Consider 11 crystals that contain selenium. Using PBE+U in VASP, we calculate the maximum atomic spin moment candidate by candidate until one reaches 1.83 μB within 0.20 μB.

The volume per atom of every candidate is already known from earlier calculations, and the values are collected in the following table.

| candidate | volume per atom (Å³) |
|---|---|
| LiVSeO4 (Pnma) | 11.90 |
| Cr3Ag2Se6O18 (P-1) | 15.51 |
| MnSe2O6 (P2_1/c) | 14.74 |
| CsGdHgSe3 (Cmcm) | 33.39 |
| RbGdHgSe3 (Cmcm) | 31.74 |
| CoSeO4F (C2/c) | 13.11 |
| NaVSe2O8 (C2/m) | 14.45 |
| BaGdAuSe3 (Cmcm) | 27.65 |
| RbCrSe2O6 (P6_3mc) | 16.93 |
| MnSe2O5 (C2/c) | 15.22 |
| GdIn8TlSe6 (I4/m) | 29.62 |

Earlier results give a useful hint here. For crystals that contain selenium, a larger volume per atom mostly goes together with a larger maximum atomic spin moment, so we can use the volume per atom of each candidate to guide the choice.

The first candidate is BaGdAuSe3, and its maximum atomic spin moment comes out as 6.87 μB. The value lies above the target, so the next candidate should have a smaller volume per atom. We take CoSeO4F, with 13.11 Å³, and obtain 3.13 μB. This is too high, so we turn to a crystal with a smaller volume per atom: LiVSeO4, whose volume per atom is 11.90 Å³. It gives 1.91 μB. This crystal is therefore the one we were looking for.